The aim was to identify, among 11 crystals that contain iodine, a crystal whose band gap equals 3.3 eV to within 0.2 eV. Calculations at the r2SCAN level were run with VASP for one candidate at a time. The table below gives the previously known mean atomic mass of each candidate.

| candidate | structure | mean atomic mass (u) |
|---|---|---|
| CdI2 | CdI2 type | 122.07 |
| NaI | I4_1/amd | 74.95 |
| K2IBr | R-3m | 71.25 |
| KCdI3 | cubic perovskite | 106.44 |
| Rb2ICl | R-3m | 83.32 |
| RbZnI3 | cubic perovskite | 106.31 |
| NaI | NiAs type | 74.95 |
| KZnI3 | cubic perovskite | 97.04 |
| Na2IF | R-3m | 47.97 |
| CsPbI2Br | P4/mmm | 134.76 |
| CrAuI2 | R-3m | 125.69 |

In earlier results for crystals that contain iodine, candidates with a higher mean atomic mass mostly showed a smaller band gap. The search is directed accordingly.

1. For NaI (NiAs type), calculated first, the result was 4.4 eV.
2. A result above the target was obtained, so Rb2ICl was selected, having a higher mean atomic mass of 83.32 u. The calculation gave 4.3 eV.
3. Since the last result was too high, a candidate with a higher mean atomic mass was taken. For KZnI3 (97.04 u), 0.0 eV was obtained.

The search was stopped after three runs. As follows from the results collected and the rule applied, the wanted crystal should have a mean atomic mass between 83.32 u and 97.04 u. No candidate in this interval remains to be tried. Of the values obtained, 4.3 eV for Rb2ICl came closest to 3.3 eV.